The question here is at which biaxial strain in the (001) plane the band gap of Ba2TiSnO6 (P4/mmm) reaches 2.26 eV, within 0.02 eV. We answer it with calculations using PBE in GPAW. Results can be looked up for the settings -3, -2, -1 and 0 %, but not for any intermediate setting.

The first run, at -2 %, gives 2.40 eV. That is too high, and one run alone does not show which way to go, so a second run is made at -3 %. It gives 2.54 eV. The last two runs, joined by a straight line, point to about -1.0 %. The nearest available setting is -1 %. It gives 2.26 eV. Since this is within the tolerance, the search is complete.